## Adjustment of biaxial strain in the (001) plane toward a set volume per atom for Nb3WO8 (C2/m)

The aim was to find the biaxial strain in the (001) plane at which the volume per atom of Nb3WO8 (C2/m) reached 11.43 Å³, within 0.01 Å³. Calculations with r2SCAN in the unnamed plane-wave code were used. Runs were possible only at -2.25, -1.5, -0.75 and 0 %.

The first run, at 0 %, gave 11.58 Å³. The last value came out too high. As stretching a crystal usually gives it more volume, the appropriate side was clear, and -0.75 % produced 11.51 Å³. A linear estimate from the last two runs put the target near -1.61 %. The run at -1.5 %, the closest setting available, gave 11.43 Å³. That met the target of 11.43 Å³ within the tolerance, which closed the search.